### Screening crystals that contain cobalt by density

Among 11 crystals that contain cobalt, the aim was a density of 11.400 g/cm³ to within 0.200 g/cm³. Each candidate was calculated in turn with MACE-MPA-0 in MACE.

The known mean atomic mass of all candidates is given below.

| candidate | structure | mean atomic mass (u) |
|---|---|---|
| Al7Co | Pmmm | 31 |
| Co7Si4 | P-6m2 | 48 |
| FeCo3Pt4 | P-4m2 | 127 |
| FeCoNi2B2 | Fmm2 | 42 |
| NdCoO3 | cubic perovskite | 50 |
| Lu2Co5RuB4 | Cmmm | 66 |
| Fe4Co | Fmmm | 56 |
| Fe2Co3Pd3 | Pmmm | 76 |
| NbFeCo3Cu3 | P-4m2 | 65 |
| CoCu3 | Pmmm | 62 |
| Ta2Co9Mo | R3m | 82 |

For crystals that contain cobalt, a higher mean atomic mass had mostly come with a higher density in earlier results, so the search followed that trend.

The first candidate was FeCo3Pt4, with a density of 15.362 g/cm³.

The value exceeded the target, so we moved to a lower mean atomic mass and took Ta2Co9Mo (82 u), which gave 11.430 g/cm³.

With this result the crystal was identified, and the search was complete.